The aim was to find, among 12 crystals of space group I-42d, one whose minimum direct gap is 1.747 eV to within 0.100 eV. I used r2SCAN in GPAW 26.7.0 and calculated one candidate at a time. I already had the mean atomic mass for each candidate, as given below.

| candidate | mean atomic mass (u) |
|---|---|
| ZnSnP2 | 62 |
| NaGaTe2 | 87 |
| LiGaSe2 | 59 |
| CdSiAs2 | 73 |
| AlAgTe2 | 98 |
| SnS2 | 61 |
| InAgS2 | 72 |
| SiO2 | 20 |
| GaInAs2 | 84 |
| SiS2 | 31 |
| SnSe2 | 92 |
| MgSiAs2 | 51 |

For crystals of space group I-42d, earlier results indicate that a higher mean atomic mass mostly goes with a smaller value of minimum direct gap, and I chose the candidates with this in mind. My first calculation was for NaGaTe2. The result is 2.002 eV. The result lies above the target, so the next candidate was SnSe2, with a higher mean atomic mass of 92 u. Its result is 1.689 eV. This crystal meets the target of 1.747 eV, and I ended the search here.